At which share of Si replaced by In does LaSi (Pnma) have a lattice parameter b of 4.005 Å, to within 0.007 Å? We address this with MACE-MPA-0 calculations in MACE 0.3.16. Runs were possible only at the settings 0, 6.25, 12.5 and 25 %.

A first calculation at 6.25 % returns 4.040 Å. This is too high. One run does not show which direction to go, so a second run is made at 12.5 %. It gives 4.082 Å. A straight line through the last two runs reaches the target at about 1.0 %. The nearest available setting is 0 %. It gives 4.000 Å. This value meets the target of 4.005 Å within the tolerance. The search is complete.